### Dependence of the lattice parameter c of TaCrAlC (P-3m1) on pressure

At which pressure does TaCrAlC (P-3m1) attain a lattice parameter c of 12.770 Å, to within 0.020 Å? This was determined from MACE-MPA-0 calculations performed with MACE. Calculations are available only at the following settings: 0, 5, 10, 15 and 20 GPa.

The search started at 0 GPa with a result of 13.096 Å.

It is known that pressure usually shortens the lattice parameters. As the value so far was too high, the search moved to 5 GPa, where the result was 13.015 Å.

A linear estimate from the last two results places the target near 20.1 GPa. At the closest available setting, 20 GPa, we obtain 12.763 Å.

The tolerance is thus satisfied, and the search terminates after three runs.